Target for MoS2 (single layer): a band gap of 1.572 eV, within 0.006 eV. I change the strain along a shortest lattice vector under uniaxial stress and calculate each setting with PBEsol in FLEUR. The structures are not relaxed at this level. I took them from a PBE relaxation done beforehand. My runs have to be done at one of -0.5, 0, +0.5 and +1 %.

The first run, at 0 %, gives 1.664 eV. That is too high, and one run does not tell me which way to go, so I made a second run at −0.5 %. It gives 1.704 eV.

Drawing a straight line through the last two points puts the target near +1.15 %. At +1 %, the nearest available, the result is 1.576 eV. That matches 1.572 eV within tolerance. Done.

All runs from this entry, in the order I carried them out, are in the table below.

| strain (%) | band gap (eV) |
|---|---|
| 0 | 1.664 |
| −0.5 | 1.704 |
| 1 | 1.576 |